Share of Zn replaced by Mg as a handle on the effective hole mass of ZnCdTe2 (P-4m2)

For ZnCdTe2 (P-4m2), we want the share of Zn replaced by Mg that gives an effective hole mass of 0.155 mₑ within 0.006 mₑ. Calculations with PBEsol in VASP settle this. Keep in mind that runs can be done only at 0, 25, 50, 75 and 100 %.

The first run, at 50 %, gives 0.214 mₑ.

The result lies too high. A single run shows no direction, so we add one at 25 %, giving 0.178 mₑ.

A straight line through the two latest results hits the target at about 9 %. The closest setting is 0 %, with a result of 0.156 mₑ.

That is close enough to the target of 0.155 mₑ, and the search stops.